# Search over biaxial strain in the (0001) plane for a wanted in-plane stress of Cd5Te2SeS2 (R3m)

The question was at which biaxial strain in the (0001) plane the in-plane stress of Cd5Te2SeS2 (R3m) reaches 0.96 GPa, within 0.20 GPa. It was answered by calculations with Stillinger-Weber in LAMMPS 22 Jul 2025. The answer has to be looked for among -2, -1, +1 and +2 %, since runs are possible at these settings only.

At −2 %, the first run gave −1.99 GPa.

The run so far gave a value that is too low, and more stretching needs more tensile stress. This points towards −1 %, which was run next and gave −0.94 GPa.

The last two runs, joined by a straight line, reach the target at about +0.8 %. The run at +1 %, the nearest available setting, gave 0.97 GPa.

This lies within the tolerance, and the search was stopped after three runs.